### Solving for strain along [11-20] under uniaxial stress: the volume per atom of Si7C (P3m1)

At which strain along [11-20] under uniaxial stress does the volume per atom of Si7C (P3m1) reach 17.796 Å³, within 0.020 Å³? PBE calculations in VASP answer this. The set of possible settings consists of -1.6, -0.8, 0, +0.8 and +1.6 % and nothing in between.

A first run at +0.8 % returns 17.964 Å³. The current result is too high. We use the fact that stretching a crystal usually gives it more volume and choose 0 % as the next setting. This run gives 17.886 Å³. The linear estimate from the last two runs points to about -0.92 %. We run at -0.8 %, the closest available setting, and obtain 17.806 Å³. With this run the target 17.796 Å³ is met within the tolerance. The search is complete after three runs.